Which biaxial strain in the (0001) plane gives MoP (NiAs type) a maximum zone-centre phonon frequency without LO shift of 459 cm⁻¹, to within 1 cm⁻¹? LDA runs in CP2K settle this. Runs are possible only at the following settings: -2, -1, 0, +1 and +2 %.

The first run, at -1 %, gives 476 cm⁻¹. Too high. With one run the direction is unknown, so a second run is made at 0 %. It gives 472 cm⁻¹. The last step went the right way but not far enough. The next run, at +1 %, gives 467 cm⁻¹. A linear estimate from the last two runs gives about +2.6 %. The next run uses the nearest setting, +2 %, and gives 459 cm⁻¹. This lies within the tolerance of the target, so no further run is needed. Total: four runs.